At which pressure does the density of states near the Fermi level of Co2Ni2Pd (R-3m) come to 1.167 states/eV per atom, within a tolerance of 0.006 states/eV per atom? This is established through calculations with PBE using VASP. The crystal structures used in these calculations had previously been relaxed with PBEsol. The set of permitted settings comprises 0, 5, 10 and 20 GPa and nothing beyond these.

At 0 GPa, the first run produces a value of 1.228 states/eV per atom.
At the limit of the range the value obtained was higher than required. The search therefore moves inward to 10 GPa, for which the calculation gives 1.167 states/eV per atom.
The result is therefore close enough to the target of 1.167 states/eV per atom, and the search ends after two runs.